Goal of this workflow: a mean nearest-neighbour distance of 2.4371 Å (within 0.0090 Å) for SrO (rock salt), reached by adjusting the share of Sr replaced by Ca. Each run is a PET-OMAD-S calculation in UPET 0.3.1. Calculations are possible at 0, 25, 50, 75 and 100 %, and at no other settings.

We start at 50 % and get 2.4804 Å. This is too high. To find out which way the value moves, we make a second run at 100 % and get 2.3832 Å. Drawing a straight line through the last two points puts the target near 72 %. We run at 75 %, the closest setting we can use, and get 2.4354 Å. The result falls within the tolerance, which completes the search.

Every run so far appears in the table below, in the order in which it was made.

```
share replaced (%)  mean nearest-neighbour distance (Å)
50                                               2.4804
100                                              2.3832
75                                               2.4354
```